At which strain along [010] under uniaxial stress does the band gap of Mg4TeS3 (Pm) reach 2.00 eV, within 0.01 eV? I answer this with PBEsol calculations in the unnamed plane-wave code. I can only run the calculations at 0, +0.75, +1.5 and +2.25 %, so the answer must be picked from these settings.

The first calculation is at 0 %. It gives 1.98 eV.

Too low on the first run, at a setting that cannot be pushed further: so the remaining candidates all lie on one side. The next run uses +0.75 % and gives 2.04 eV. The target of 2.00 eV falls between the results of the neighbouring settings 0 % and +0.75 %, and neither lies within the tolerance. So I end without a match and note 0 % as the closest, with 1.98 eV. Drawing a straight line between the two results, I estimate about +0.25 %.